For Si11Sn (C222), we want to find the pressure at which the lattice parameter a comes to 2.6293 Å, within 0.0080 Å. We answer this with calculations using r2SCAN in GPAW 26.7.0. Only the following settings are open to us for calculations: 0, 3, 6 and 12 GPa. Any answer must come from one of these.

Our first calculation is at 0 GPa, and the result is 2.7076 Å. The value so far is too high. We know that pressure usually shortens the lattice parameters, so the next setting should lie on the side this points to. We try 3 GPa, which gives 2.6748 Å. A linear estimate from the last two runs puts the target at about 7.2 GPa. The nearest setting we can use is 6 GPa, which gives 2.6489 Å. We moved in the right direction, but not far enough. So we go on to 12 GPa and get 2.6073 Å. Between 6 GPa and 12 GPa there is no further setting to try, and the target of 2.6293 Å falls between their results. Since neither lies within the tolerance, no setting matches. Of the two, 6 GPa comes closest, giving 2.6489 Å. Joining the two results by a straight line, we would reach the target at about 8.8 GPa.